## Search over strain along [010] under uniaxial stress for a given minimum direct gap of ZnGeN2 (Pna2_1)

For ZnGeN2 (Pna2_1), the strain along [010] under uniaxial stress is varied until the minimum direct gap is within 0.01 eV of 1.59 eV. The runs use PBE in GPAW 26.7.0. Results can be obtained for -1.5, 0, +1.5 and +3 %, and for no setting in between or beyond.

The first run, at 0 %, gives 1.71 eV.

The result lies above the target. With only one run the trend is unknown, so +3 % is tried next and gives 1.59 eV.

This meets the target: at +3 %, the result is 1.59 eV, after two runs in total.